Finding a crystal with a given density among crystals that contain oxygen

The question was which of 14 crystals that contain oxygen has a density of 10.41 g/cm³, within 0.20 g/cm³. The density was calculated with SevenNet-0 in SevenNet, for one candidate at a time.

For each candidate, the mean atomic mass, which was known beforehand, is given in the following table.

```
candidate	mean atomic mass (u)
MgZrO3 (I4/mcm)	32.7
HfB2O5 (P2_1/c)	35.0
Y3NbO7 (Cmmm)	42.9
Rb2CdSeSO6 (R-3m)	44.6
BaGe2PbO6 (P4/mmm)	58.6
Zr3NbO8 (R-3m)	41.2
TaIrO4 (Pmn2_1)	72.9
GeSn3O8 (P-4m2)	46.4
CaAg2SiO4 (I-42m)	43.5
LaYAl2O6 (R-3)	37.8
SnO2 (rutile)	50.2
GaCd2AgO4 (Aem2)	58.3
Na5Li3HfO6 (R3)	27.4
Na2CuGe2O6 (P2_1/c)	31.9
```

Among crystals that contain oxygen, earlier results indicate that the density is mostly higher where the mean atomic mass is higher. This served as a guide in the search. First, LaYAl2O6 was calculated, with a result of 5.82 g/cm³. Too low a result was obtained, and the next candidate, TaIrO4, was picked for its higher mean atomic mass of 72.9 u. Its result is 10.35 g/cm³. The tolerance is met, so this is the crystal that was being looked for.